At which biaxial strain in the (001) plane does the volume per atom of AlAs (zinc blende) come to 22.389 Å³, to within 0.020 Å³? This question is addressed through CHGNet 0.3.0+D3(BJ) calculations carried out in the chgnet package. Only the settings -4.5, -3, -1.5 and 0 % are open to calculation in the present work.

The initial run was made at -1.5 % and produced 22.515 Å³.

It is established that stretching a crystal usually gives it more volume. Given that the value so far is too high, the next setting to examine is -3 %, and its result is 22.398 Å³.

The tolerance is met, and the search is accordingly closed.